The question is which of 12 crystals of space group P3m1 comes within 10.0 cm⁻¹ of a maximum zone-centre phonon frequency without LO shift of 334.1 cm⁻¹. Calculations with PET-OMat-S in UPET check one candidate at a time. From earlier calculations, the candidates have the following volumes per atom:

| candidate | volume per atom (Å³) |
|---|---|
| HfWC | 14.13 |
| BeCdTeSe | 26.21 |
| In2SbAs | 33.13 |
| MgCdHgTe3 | 35.90 |
| Cu6Te2SeS3 | 20.35 |
| CuAgRu | 14.46 |
| ZnPb2Te2Se | 31.27 |
| ZnCdO2 | 14.62 |
| Zn3BeTe4 | 27.84 |
| Mg8Te3Se4S | 29.09 |
| InAlSb2 | 33.28 |
| Ga4In2As3P3 | 24.17 |

The choice follows a trend seen in earlier results for crystals of space group P3m1. Those with a larger volume per atom mostly have a lower maximum zone-centre phonon frequency without LO shift.

The search begins with InAlSb2, whose maximum zone-centre phonon frequency without LO shift is 289.5 cm⁻¹. The result falls short of the target. We move to a smaller volume per atom and pick ZnPb2Te2Se (31.27 Å³), which gives 144.5 cm⁻¹. The result for ZnPb2Te2Se moves away from the target, against the rule of thumb, so the volume per atom does not decide everything. Since the value is too low, we choose Ga4In2As3P3, whose volume per atom is smaller at 24.17 Å³. Its result is 342.9 cm⁻¹. The result matches the target of 334.1 cm⁻¹ within the tolerance. This is the crystal the search looks for.